At which thickness of a film with (110) faces the mean nearest-neighbour distance of Ge2N2O (Cmc2_1) comes to 1.794 Å, within 0.001 Å, is settled here by calculations with MACE-MPA-0 in MACE 0.3.16. Only the settings 4.9, 9.8, 14.8 and 19.7 Å were available for the runs.

At 14.8 Å, the first run yields 1.797 Å. One run does not reveal in which direction a lower value lies, so a second run is made at 9.8 Å. The result is 1.793 Å. Since this result is close enough to the target of 1.794 Å, the search ends.